### Which biaxial strain in the (100) plane brings the strain normal to the plane of TaNbSb2 (Imm2) to its target value

We have been determining, by calculation with PBEsol in GPAW 26.7.0, which biaxial strain in the (100) plane gives TaNbSb2 (Imm2) a strain normal to the plane of −1.9 % to within 0.2 %. The calculations could only be carried out at -1.6, -0.8, +0.8 and +1.6 %, so the answer has to be read from these settings.

A first run at −1.6 % yielded 2.0 %.

Since a crystal that is stretched in a plane usually gets thinner across it, and the value found so far was too high, the search shifted to −0.8 %, where the result was 1.0 %.

From a linear estimate based on the last two runs we expected the target at about +1.52 %, so we ran at +1.6 %, the closest setting available, and obtained −1.9 %.

That is close enough to the target of −1.9 %, and no further runs were needed.